One at a time, candidates from 11 films that contain sulfur are calculated with PBEsol in GPAW 26.7.0, until one shows an electron affinity of 3.69 eV within 0.08 eV. The geometries come from an earlier relaxation with PBE. Earlier calculations give the band gap of each candidate, as listed below.

| candidate | crystal structure | film | band gap (eV) |
|---|---|---|---|
| MgS(001) | rock salt | 10.4 Å | 2.86 |
| Cd3TeSeS(010) | Imm2 | 8.9 Å | 1.10 |
| Zn2SeS(010) | Pmc2_1 | 6.8 Å | 1.83 |
| Cd2SeS(11-20) | R-3m | 4.0 Å | 1.07 |
| Be2Cd2TeS3(11-20) | P3m1 | 3.9 Å | 2.87 |
| Pb3SeS2(100) | C2/m | 12.9 Å | 0.95 |
| CdHgS2(11-20) | R3m | 10.5 Å | 0.94 |
| PtS(101) | P4_2/mmc | 15.3 Å | 0.25 |
| BaAg2S2(11-20) | P-3m1 | 8.8 Å | 0.99 |
| CaBe2CS(11-20) | P3m1 | 5.1 Å | 1.23 |
| Zn3Se2S(11-20) | P3m1 | 8.0 Å | 1.99 |

For films that contain sulfur, earlier results suggest that the electron affinity is mostly smaller where the band gap is larger. The choice of candidates follows this trend.

Starting with PtS(101), the electron affinity comes out at 5.22 eV. The result is above the target. The next candidate, Zn2SeS(010), has a larger band gap of 1.83 eV and gives 3.93 eV. A straight line through the last two results puts the target at a band gap of about 2.12 eV. Among the crystals left, Zn3Se2S(11-20) comes nearest, at 1.99 eV, and gives 3.89 eV. On a straight line through the two latest results, the target corresponds to a band gap near 2.79 eV. Next is MgS(001), the closest of those left at 2.86 eV. It gives 2.76 eV. The search ended without a match. Judging by the results so far and the rule that guided the search, the wanted crystal should have a band gap between 1.99 eV and 2.86 eV, but none of the untried candidates falls in that range. The closest result was that of Zn3Se2S(11-20), at 3.89 eV.